The question here is at which pressure the density of SnO (Pmn2_1) reaches 6.0 g/cm³, within 0.1 g/cm³. I answer it with calculations using rVV10 in Quantum ESPRESSO. Runs are possible only at the following settings: 0, 1, 2 and 3 GPa.

First run: at 0 GPa, the value is 5.7 g/cm³. The value so far is too low. Since pressure raises the density, the next run moves to 2 GPa, which gives 6.2 g/cm³.

The straight line through the two latest points crosses the target at roughly 1.2 GPa. At 1 GPa, the nearest setting, the value is 6.0 g/cm³. The result is within the tolerance, so no further runs are needed. The search took three runs in total.